The mean nearest-neighbour distance of Ti3VB4 (Pm) is to be brought to 2.056 Å, within 0.001 Å, by a suitable choice of biaxial strain in the (001) plane. The calculations use PBE in Quantum ESPRESSO 7.5. The choice is limited to 0, +1, +2 and +3 %, since these are the only settings at which runs can be made.

The first run, at +3 %, gives 2.083 Å.

It is known that stretching a crystal usually moves its atoms apart. As the value obtained so far is too high, the search moves to +2 %, and the result there is 2.075 Å.

A straight line through the last two runs reaches the target at about -0.4 %. The nearest available setting is 0 %, which gives 2.056 Å.

The target, 2.056 Å, is reached within the tolerance, so the search ends.

The following table records each of these runs in sequence, from the first to the last.

| strain (%) | mean nearest-neighbour distance (Å) |
|---|---|
| 3 | 2.083 |
| 2 | 2.075 |
| 0 | 2.056 |